**Volume per atom across crystals with the cubic perovskite structure that contain oxygen: search for a target value**

Goal: a volume per atom of 12.950 Å³ (tolerance 0.100 Å³) among 10 crystals with the cubic perovskite structure that contain oxygen. Method: SevenNet-l3i5 in SevenNet, one candidate per run.

Known mean atomic mass of the candidates:

```
candidate  mean atomic mass (u)
LiNbO3                     29.6
EuTiO3                     49.6
SrZrO3                     45.4
NbPbO3                     69.6
YAlO3                      32.8
CaSnO3                     41.4
SrNbO3                     45.7
AlCoO3                     26.8
NaSbO3                     38.5
AgNbO3                     49.8
```

Earlier results for crystals with the cubic perovskite structure that contain oxygen show that those with a higher mean atomic mass mostly have a larger volume per atom. I use this to guide the choice. I started with YAlO3 and obtained 10.287 Å³. To bring the value up, I picked AgNbO3, with a higher mean atomic mass (49.8 u), and got 13.007 Å³. This crystal is the one I was looking for.